Screening crystals that contain tellurium for a wanted value of mean nearest-neighbour distance

Problem: which of 14 crystals that contain tellurium has a mean nearest-neighbour distance of 2.9298 Å, within 0.0400 Å? I calculate the mean nearest-neighbour distance with PET-OMat-S in UPET, one candidate at a time.

I use the known mean atomic mass of the candidates, given in the following table.

\begin{tabular}{lrr}
\hline
candidate & structure & mean atomic mass (u) \\
\hline
KNaTe & P4/nmm & 63.23 \\
Pb2TeSe & P3m1 & 155.24 \\
Cd4TeSeS2 & Amm2 & 90.04 \\
Mg3ZnCd2Te6 & P31m & 94.06 \\
Fe2TeSe & P-3m1 & 79.57 \\
Sr2ZnTeO6 & C2/m & 46.42 \\
KGaTe2 & I-42d & 91.01 \\
Sn2TeS & P4/mmm & 99.27 \\
Zn2CdHg2Te5 & Imm2 & 128.23 \\
Sb2Te2Se & Pm & 115.54 \\
W2TeO9 & Imma & 53.27 \\
MgZn3Te4 & P-43m & 91.36 \\
Sn4TeSeS2 & C2/m & 93.19 \\
HgTe & zinc blende & 164.09 \\
\hline
\end{tabular}

Among crystals that contain tellurium, a higher mean atomic mass has mostly gone with a larger mean nearest-neighbour distance in earlier results, and this guides my choice.

I begin with W2TeO9 and get a mean nearest-neighbour distance of 1.9207 Å. Since that falls short, I pick Pb2TeSe, with the higher mean atomic mass of 155.24 u. Its result is 3.0259 Å. The result is above the target. Next I try Sb2Te2Se, whose mean atomic mass is lower (115.54 u), and obtain 2.9489 Å. That matches the target of 2.9298 Å within the tolerance, so I stop here.